## Crystals of space group I-4 that contain nitrogen screened for a target volume per atom

There are 15 crystals of space group I-4 that contain nitrogen to choose from. We look for one with a volume per atom of 14.6 Å³, within 0.2 Å³. The volume per atom is calculated with PBEsol in VASP 6.6.1, one candidate at a time. Each candidate comes with a known mean atomic mass. Here are the values.

| candidate | mean atomic mass (u) |
|---|---|
| AlGa4N5 | 37.59 |
| ScAl2GaN4 | 28.08 |
| Ge5SnN8 | 42.42 |
| ZnBeGe2N4 | 34.46 |
| GaIn2AsN4 | 53.79 |
| YAlIn2N4 | 50.19 |
| NaH2N | 9.75 |
| BNO4 | 14.80 |
| TlGe2SbN4 | 65.93 |
| Zn2AlPN4 | 30.59 |
| Si5CN8 | 18.89 |
| GaInB2N4 | 32.77 |
| Ga2CdGeN4 | 47.56 |
| YTlGe2N4 | 61.82 |
| Mg2SiSnN4 | 31.43 |

The choice is guided by earlier results for crystals of space group I-4 that contain nitrogen. In those, the mean atomic mass and the volume per atom mostly increase together. A higher mean atomic mass therefore points to a larger volume per atom.

1. First comes ZnBeGe2N4. The calculated volume per atom is 10.2 Å³.
2. We are below the target. Next is TlGe2SbN4, with a higher mean atomic mass of 65.93 u. Its result is 14.5 Å³.

The tolerance is met. We have found the crystal we were looking for.